Locating a crystal with a specified volume per atom among crystals that contain zirconium

Calculations with PBEsol in GPAW were made, one candidate at a time, to find which of 9 crystals that contain zirconium reached a volume per atom of 15.96 Å³, within 0.50 Å³. The search made use of the mean atomic mass, known for every candidate, as listed in the following table.

| candidate | structure | mean atomic mass (u) |
|---|---|---|
| LuYZrTa | Pmm2 | 134.01 |
| ZrSi4C5 | I-4 | 26.36 |
| ZrSnSe2S2 | Cm | 72.00 |
| ZrSi2 | Cmcm | 49.13 |
| ZrS2 | Pca2_1 | 51.78 |
| ZrSnTeSeS2 | Pc | 80.10 |
| BaCaZrTiO6 | F-43m | 41.25 |
| ZrSi2Ge3 | I-4m2 | 60.88 |
| Zr2Si3Sn2C3 | P3m1 | 54.02 |

The choice was guided by earlier results for crystals that contain zirconium, in which a higher mean atomic mass mostly went with a larger volume per atom.

The first candidate was BaCaZrTiO6, whose volume per atom came out as 13.05 Å³. To bring the value up, the search moved to a higher mean atomic mass: ZrSi2Ge3, with 60.88 u, gave 23.62 Å³. From the last two results, a straight line suggested a mean atomic mass of about 46.65 u. Among those left, ZrSi2 was nearest at 49.13 u, and its result was 16.31 Å³. It was thus the crystal the search had aimed at, and no further candidates were examined.